## A scan over the biaxial strain in the (11-20) plane to reach a wanted volume per atom for Si7Sn (R3)

The question here is at which biaxial strain in the (11-20) plane the volume per atom of Si7Sn (R3) reaches 18.73 Å³, within 0.06 Å³. We answer it with PBEsol calculations in VASP. Runs can be done at -4.5, -3, -1.5 and 0 %, but not at any setting in between or beyond.

At 0 %, the first result is 19.19 Å³.

Physics helps here: stretching a crystal usually gives it more volume. As the current value is too high, we move to -1.5 %. The result is 18.76 Å³.

This lies within the tolerance, and we stop here after two runs.